The question is which share of Sb replaced by As brings the lattice parameter c of AlGaInSb3 (Imm2) to 17.428 Å within 0.070 Å. It is answered by runs with PBEsol in VASP. Runs are possible only at 0, 33.3, 66.7, 83.3 and 100 %.

The search starts at 0 %. The result is 18.825 Å. At the extreme setting of the first run, the value is too high. This leaves settings on one side only. The search moves to 33.3 %. It gives 18.338 Å.

A linear estimate from the last two runs puts the target at about 96 %. The closest setting on offer is 100 %. It gives 17.465 Å. This is within the tolerance of the target. The search ends with three runs in total.

The following table gives all runs in sequence.

| share replaced (%) | c (Å) |
|---|---|
| 0 | 18.825 |
| 33.3 | 18.338 |
| 100 | 17.465 |